To find which of 8 crystals that contain aluminium has a minimum direct gap of 1.208 eV within 0.040 eV, I calculated the candidates one by one with PBE in VASP. From earlier calculations, I have the following values of volume per atom for the candidates.

```
candidate	structure	volume per atom (Å³)
AlIn2P3	I-4m2	24.39
Y4AlGa3N8	P-4	14.27
AlGaAg2O4	P-6m2	11.93
Al2Ga3As3P2	Imm2	22.48
AlH3Se3	P2_12_12_1	17.33
AlGa2N3	Imm2	11.38
AlB3N4	P-43m	7.08
Al8GaInAs10	Cm	24.11
```

To choose among the candidates, I relied on earlier results for crystals that contain aluminium: in these, the minimum direct gap is mostly smaller where the volume per atom is larger.

1. The minimum direct gap of AlGaAg2O4, the first candidate, is 1.902 eV.
2. The value is above the target. Moving to a larger volume per atom, I calculated AlH3Se3, whose volume per atom is 17.33 Å³, and found 1.707 eV.
3. Because this is too high, I picked Al2Ga3As3P2 next, with a larger volume per atom (22.48 Å³). The calculation yields 1.230 eV.

That is within the tolerance of the target, and I stopped the search at this crystal.